### Selection of a crystal from crystals that contain strontium by its band gap

The question is which of 12 crystals that contain strontium has a band gap of 2.668 eV, within 0.200 eV. The band gap is calculated with PBEsol in VASP 6.6.1, one candidate at a time. Input data: the formation energy of each candidate, from earlier calculations.

```
candidate,formation energy (eV/atom)
BaSrZr2O6 (P-6m2),-2.985
Sr2ZnOsO6 (Fm-3m),-1.988
Sr4MgCdSi4O14 (P-4),-2.922
BaSrIn2As2 (Pm),-0.698
Sr2ReGeO6 (P-3m1),-2.013
Sr2ZrHfO6 (P4/mcc),-3.455
SrTaNb2O6 (Amm2),-2.411
SrMgHfPbO6 (Pmm2),-2.359
Sr3Hf2O7 (I4/mmm),-3.372
Sr3P4 (Fdd2),-0.996
SrSiN2 (Cmce),-1.331
BaSrZr2Te6 (P-6m2),-1.094
```

Earlier results for crystals that contain strontium show a trend. Those with a higher formation energy mostly have a smaller band gap. This guides the choice of candidates. Sr3P4 is calculated first. It gives 0.807 eV. Since the value is too low, Sr2ReGeO6 follows. Its formation energy of -2.013 eV/atom is lower. The calculation gives 0.000 eV. The result for Sr2ReGeO6 moved away from the target. This goes against the rule of thumb. The formation energy is not all that counts. Since the value is too low, Sr2ZrHfO6 follows. Its formation energy of -3.455 eV/atom is lower. The calculation gives 3.841 eV. By a straight line through the last two points, the target needs a formation energy of about -3.015 eV/atom. Of the remaining crystals, BaSrZr2O6 is closest with -2.985 eV/atom. It yields 2.760 eV. This crystal matches the target of 2.668 eV. The search is complete after four runs.